Dependence of the mean nearest-neighbour distance of Li2S (antifluorite) on biaxial strain in the (110) plane

Target: mean nearest-neighbour distance of Li2S (antifluorite) equal to 2.4749 Å ± 0.0008 Å, varying the biaxial strain in the (110) plane. Method: PBE, run in VASP. The set of permitted settings is restricted to 0, +1.2, +2.4 and +3.6 %.

Run 1: at +2.4 %, result 2.4770 Å. Present result: too high. Relevant relation: stretching a crystal usually moves its atoms apart. Next setting: 0 %. Result at 0 %: 2.4688 Å. Bracket: 0 % to +2.4 %. Next run at +1.2 %: 2.4730 Å. Between the neighbouring settings +1.2 % and +2.4 % the result passes 2.4749 Å, yet both results lie outside the tolerance. The best available setting is +1.2 %, giving 2.4730 Å. A linear estimate puts the target at roughly +1.8 %.

The following table lists each run described above, in the order performed.

```
strain (%)  mean nearest-neighbour distance (Å)
2.4                                      2.4770
0                                        2.4688
1.2                                      2.4730
```